ZnGa2Se4 (I-4): finding the biaxial strain in the (001) plane that gives a chosen density

At what biaxial strain in the (001) plane does the density of ZnGa2Se4 (I-4) reach 5.302 g/cm³, within 0.010 g/cm³? Calculations with PBEsol in VASP 6.6.1 answer this question. Calculations can be run only at the settings -2, -1, 0, +1 and +2 %.

We begin at 0 %. The result is 5.252 g/cm³. At this stage the value is too low. Because stretching a crystal usually lowers its density, the search moves to -1 %. The result is 5.307 g/cm³.

This lies within the tolerance. The search ends here. By interpolation, a value of precisely 5.302 g/cm³ corresponds to about -0.91 %.